At which thickness of a film with (10-10) faces does the mean nearest-neighbour distance of TiTaAlC (P-3m1) reach 2.263 Å, within 0.002 Å? Calculations with PET-OMat-S in UPET 0.3.1 answer this. Runs could be performed at 5.3, 8, 10.7 and 13.3 Å and at no other settings.

The first run, at 10.7 Å, gives 2.283 Å. Since the value is too high and a single run gives no direction, a second one follows at 5.3 Å, yielding 2.258 Å. The runs at 5.3 Å and 10.7 Å lie on either side of the target. At 8 Å, between them, the value is 2.264 Å. The result falls within the tolerance, which concluded the search.